The aim is to find the pressure at which TaNbS5 (I4mm) has a mean nearest-neighbour distance of 2.3029 Å (tolerance 0.0020 Å). Calculations were run with PET-OMAD-S in UPET 0.3.1. The available settings are limited to 0, 1, 2 and 3 GPa.

Run 1 is at 0 GPa and gives 2.3144 Å.

The current value is too high, and pressure usually brings the atoms closer together. The search therefore continued with 1 GPa, which produced 2.3029 Å.

That lies close enough to 2.3029 Å, and the search stops after two runs.